We looked for a crystal with a minimum direct gap of 3.179 eV, give or take 0.100 eV, among 13 crystals that contain tellurium. Candidates were calculated one by one with HSE06@PBE in GPAW 26.7.0. The structures used here come from an earlier relaxation with LDA.

Here is the mean atomic mass of every candidate, known beforehand:

| candidate | mean atomic mass (u) |
|---|---|
| KTlTeCl6 (P4_2/mmc) | 64.86 |
| Zn4TeSe2S (Amm2) | 72.39 |
| Cd3Te2Se (P3m1) | 111.90 |
| CdPbTe2 (P3m1) | 143.70 |
| YInAg2Te4 (I-4) | 116.23 |
| K2TeCl6 (Fm-3m) | 46.50 |
| Bi5SbTe5Se4 (Cm) | 141.37 |
| In2Te3 (Cc) | 122.49 |
| MgCdTe2 (P3m1) | 97.98 |
| MgPbTeSe (P3m1) | 109.52 |
| Bi3SbTe5Se (Cm) | 146.57 |
| Na4Ag4TeSe2S (I4mm) | 70.09 |
| WTeO6 (P4mm) | 50.93 |

Since earlier results for crystals that contain tellurium show a higher mean atomic mass mostly going with a smaller minimum direct gap, the search follows that pattern when choosing candidates. We start with Zn4TeSe2S, which gives 1.675 eV. Since that is too low, we pick K2TeCl6, whose mean atomic mass is lower at 46.50 u. Its result is 3.419 eV. Drawing a straight line through the last two points, the target should sit near a mean atomic mass of 50.06 u. WTeO6 is nearest among those left, with 50.93 u, and comes out at 3.201 eV. That matches the target of 3.179 eV, so the search ends here.